My goal was a longitudinal speed of sound of 2.40 km/s for SrHg (CsCl type), within 0.01 km/s, by adjusting the share of Sr replaced by Ba. I did the calculations in UPET at the PET-OMAD-S level. The settings available to me are 0, 33.3, 66.7 and 100 %, and nothing in between.

Starting at 100 %, I got a value of 2.36 km/s. The value from my first run was too low, and that run had used the last setting available in that direction. That left one side only, so I tried 66.7 % and got 2.42 km/s. I could not find a setting within the tolerance. The target, 2.40 km/s, lies between what I got for 66.7 % and for 100 %, which are next to each other in the list. 66.7 % is closer, with 2.42 km/s, and linear interpolation suggests the target would be reached near 78 %.